**Which of the sheets that contain lead has the wanted energy above the bulk**

The task: find, among 8 sheets that contain lead, a crystal whose energy above the bulk equals 0.43 J/m² to within 0.02 J/m². PBE+D3(BJ) calculations in VASP handle one candidate at a time. Earlier calculations supply the mean nearest-neighbour distance for all candidates. We list them in the table below.

```
candidate          form  mean nearest-neighbour distance (Å)
Sn3PbO4    single layer                                2.222
HfPbPN         2 layers                                2.432
MnPbI2Cl2      2 layers                                2.748
CdPb3O4        2 layers                                2.308
SnPbI6     single layer                                2.946
SnPb3O4        2 layers                                2.215
HgPbTeSe       2 layers                                2.812
SiPbN2         3 layers                                1.889
```

Among sheets that contain lead, a larger mean nearest-neighbour distance mostly goes with a lower energy above the bulk, according to earlier results. This guides our choice of candidates.

1. We start with MnPbI2Cl2, which gives 0.22 J/m².
2. We need a smaller mean nearest-neighbour distance and take CdPb3O4, with 2.308 Å. It returns 0.42 J/m².

With this the target 0.43 J/m² is reached, and this crystal is our answer. The search uses two runs.